Using PET-OMat-S in UPET 0.3.1, we searched for the strain along [11-20] under uniaxial stress at which ScGaO3 (R-3) has a uniaxial stress of 3.1 GPa, within 0.3 GPa. Only -1.5, -0.75, +0.75 and +1.5 % are available as settings for the runs.

The first run, at -1.5 %, gives -3.1 GPa.

The current result is too low. Because more stretching needs more tensile stress, the search moved to -0.75 %, which gave -1.5 GPa.

The linear estimate is +1.41 %. The nearest setting we can use is +1.5 %. It gives 3.1 GPa.

The search stops here, since the result matches 3.1 GPa within the tolerance.

We list the runs in the table below. They appear in the order in which they were made.

| strain (%) | uniaxial stress (GPa) |
|---|---|
| -1.5 | -3.1 |
| -0.75 | -1.5 |
| 1.5 | 3.1 |